Finding the pressure at which CdPbS2 (P4/mmm) reaches a wanted maximum zone-centre phonon frequency without LO shift

Using VASP with PBE, we search for the pressure at which the maximum zone-centre phonon frequency without LO shift of CdPbS2 (P4/mmm) equals 215.51 cm⁻¹, allowing 2.00 cm⁻¹. Runs can be performed at 0, 2, 4 and 6 GPa, but not at any intermediate setting.

A first run at 0 GPa gives 174.53 cm⁻¹. A value that is too low at an end setting leaves only one direction open. Moving that way, we try 2 GPa next and find 189.32 cm⁻¹. By a linear estimate the target lies near 5.5 GPa. The nearest setting we can use is 6 GPa, which gives 215.88 cm⁻¹. This is within the tolerance, so the search ends here after three runs.

Here is the full list of runs, in the same order as they were made.

```
pressure (GPa),"max. phonon at Γ, no LO shift (cm⁻¹)"
0,174.53
2,189.32
6,215.88
```